Which of 14 mercury-doped crystals that contain nitrogen reaches a change in volume per atom of 8.092 %, within 0.300 %? To answer this, I computed the change in volume per atom of one candidate at a time with MACE-MPA-0 in MACE. Earlier calculations provide the distance to the site's neighbours for each of the candidates. These values are collected in the table below.

```
candidate,crystal structure,defect,mean distance to neighbours (Å)
AlGaInN3,P3m1,"Hg-doped, cell of 36 atoms",2.2935
ScAl2In3N6,P31m,"Hg-doped, cell of 36 atoms",2.2777
Al2Ga3InN6,P3m1,"Hg-doped, cell of 36 atoms",2.2735
Na3BN2,P2_1/c,"Hg-doped, cell of 24 atoms",2.0367
Sc3Ga2InN6,Cm,"Hg-doped, cell of 48 atoms",2.4193
Al2GaP2N,P3m1,"Hg-doped, cell of 24 atoms",2.4682
GaAlN2,Pmc2_1,"Hg-doped, cell of 32 atoms",2.2285
Al2GaN3,P3m1,"Hg-doped, cell of 48 atoms",2.1798
Al4GaInN6,P3m1,"Hg-doped, cell of 36 atoms",2.2487
Al3BN4,P-43m,"Hg-doped, cell of 32 atoms",2.2697
Sc3Al2InN6,P3m1,"Hg-doped, cell of 36 atoms",2.2703
Sc3GaN4,R-3m,"Hg-doped, cell of 32 atoms",2.3185
In2AsN,R3m,"Hg-doped, cell of 28 atoms",2.5201
BN,wurtzite,"Hg-doped, cell of 36 atoms",1.9538
```

For mercury-doped crystals that contain nitrogen, previous results indicate that the change in volume per atom is mostly smaller when the distance to the site's neighbours is larger. This guided my selection.

I began with Hg-doped In2AsN and found a change in volume per atom of 0.513 %.

The value falls short of the target. I therefore chose a candidate with a smaller distance to the site's neighbours, namely Hg-doped Al2GaN3 (2.1798 Å), and obtained 1.688 %.

With the result too low, I selected Hg-doped BN, which has a smaller distance to the site's neighbours of 1.9538 Å. It yielded 8.165 %.

The crystal thus meets the criterion, and the search was complete after three runs.